## Finding the biaxial strain in the (001) plane that gives TaW6 (I4/mmm) a set mean nearest-neighbour distance

At which biaxial strain in the (001) plane does the mean nearest-neighbour distance of TaW6 (I4/mmm) come to 2.7730 Å, within 0.0020 Å? We find out with GFN1-xTB in tblite. Our data set gives results at -1.5, -0.75, 0, +0.75 and +1.5 % only.

The search starts at 0 %, with a result of 2.7879 Å.
Physics points the way here: stretching a crystal usually moves its atoms apart. With the value too high, we pick -0.75 %. The result is 2.7806 Å.
We draw a straight line through the last two results. It hits the target near -1.53 %. We run at -1.5 %, the closest setting, and get 2.7739 Å.
This meets the target of 2.7730 Å. The search ends.